### Search for the pressure that gives SiO2 (rutile) the wanted band gap

Here the question is at what pressure the band gap of SiO2 (rutile) comes to 5.76 eV within 0.03 eV, and it is answered by PBEsol calculations run in GPAW. Runs are restricted to 0, 3, 6, 9 and 12 GPa.

The search begins at 9 GPa, where the result is 5.62 eV. A second run at 3 GPa is needed, since the first value lies below the target and says nothing about the direction. It returns 5.32 eV.

Next, 12 GPa is chosen as the available setting nearest to 11.8 GPa, where a straight line through the last two results meets the target. It gives 5.77 eV. The result meets the target of 5.76 eV within the tolerance, which ends the search.